The aim is to find the pressure at which the lattice parameter a of InBPN (P3m1) reaches 3.262 Å, to within 0.005 Å. The lattice parameter a is calculated with PBE+D3 in CP2K. Calculations are available only at the following settings: 0, 4, 8 and 12 GPa.

The first run, at 0 GPa, gives 3.361 Å.

The next run uses 8 GPa and gives 3.291 Å. This choice follows from the value so far being too high, since pressure usually shortens the lattice parameters.

A linear estimate from the last two runs puts the target at about 11.3 GPa. The closest setting available is 12 GPa, and it gives 3.261 Å.

As this falls within the tolerance, the search is complete.

The table below lists every run described above, in the order in which it was carried out.

| pressure (GPa) | a (Å) |
|---|---|
| 0 | 3.361 |
| 8 | 3.291 |
| 12 | 3.261 |